We searched for the thickness of a film with (111) faces that brought the net spin moment per atom of Fe (bcc) to 2.591 μB, within 0.005 μB, using PBEsol calculations performed with VASP 6.6.1. The grid of settings comprised 4, 4.8, 5.6 and 6.4 Å only.

At 6.4 Å, the initial calculation yielded 2.373 μB. A value that was too low came from the first run, which used an extreme setting. The remaining settings all lay on one side, so 4.8 Å was taken next, with a result of 2.593 μB. The result met the target of 2.591 μB within the tolerance, so no further runs were made.